# Tuning the band gap of GaInP2 (P3m1) through the strain along [0001] under uniaxial stress

Calculations with LAK in VASP 6.6.1 locate the strain along [0001] under uniaxial stress at which the band gap of GaInP2 (P3m1) comes to 1.105 eV, accepting a deviation of 0.009 eV. We compute this quantity only at 0, +1.2, +2.4 and +3.6 %.

Starting at +1.2 %, we obtain a value of 1.270 eV.

This lies above the target, and one point cannot show how the value changes, so a second run follows at 0 %. It gives 1.282 eV.

The last step goes the wrong way, so we move to +3.6 %, on the other side, which gives 1.111 eV.

The result meets the tolerance, and no further runs are needed.